## A worked search through crystals of four elements for a given formation energy

Among 8 crystals of four elements, the one with a formation energy of -2.462 eV/atom is to be found, to within 0.090 eV/atom. The candidates are calculated one at a time in VASP with PBEsol.

For all candidates, the mean atomic mass is known in advance. It is given in the table below.

| candidate | mean atomic mass (u) |
|---|---|
| ZrSi2GeO8 (P3m1) | 29 |
| MnCoPdPt (Pmmm) | 104 |
| Ga4In2As3P3 (P1) | 69 |
| LaYRu6B4 (P6/mmm) | 73 |
| TaCoIrSi2 (Cmme) | 98 |
| Al2In4Sb5P (P3m1) | 96 |
| Zr2CoNi3Si4 (C222) | 53 |
| KZr2FeO6 (Amm2) | 37 |

The choice of candidates can be guided by earlier results for crystals of four elements. In those, the formation energy was mostly higher when the mean atomic mass was higher.

To begin with, the formation energy of Al2In4Sb5P is calculated. It is -0.059 eV/atom.

This result is too high, so a crystal with a lower mean atomic mass is chosen next: KZr2FeO6, whose mean atomic mass is 37 u. It gives -2.460 eV/atom.

The target, -2.462 eV/atom, is met within the tolerance, so the search ends with this crystal after two runs.